Finding the pressure at which Ba2SrTi3O9 (Cmmm) reaches a target density

I looked for the pressure that brings the density of Ba2SrTi3O9 (Cmmm) to 6.13 g/cm³, within 0.05 g/cm³, using r2SCAN in VASP and trying one setting after another. The settings open to us are 0, 5, 10 and 20 GPa, and no other values can be run.

To begin with I tried 0 GPa, which gave 5.75 g/cm³. Since the value was too low and pressure raises the density, the sensible next step was 5 GPa. It gave 5.90 g/cm³. A straight line through the last two runs reaches the target at about 12.7 GPa, and the nearest setting available is 10 GPa, which gave 6.04 g/cm³. That step went the right way but not far enough, so I went further on to 20 GPa, which gave 6.29 g/cm³. The search ended without a match. The target of 6.13 g/cm³ lies between the results for the neighbouring settings 10 GPa and 20 GPa, but neither comes within the tolerance. 10 GPa is the closer one, giving 6.04 g/cm³. Interpolating linearly between the two, the target would be reached at about 13.6 GPa.

The runs I mentioned are gathered in the following table, in the same order as I ran them.

| pressure (GPa) | density (g/cm³) |
|---|---|
| 0 | 5.75 |
| 5 | 5.90 |
| 10 | 6.04 |
| 20 | 6.29 |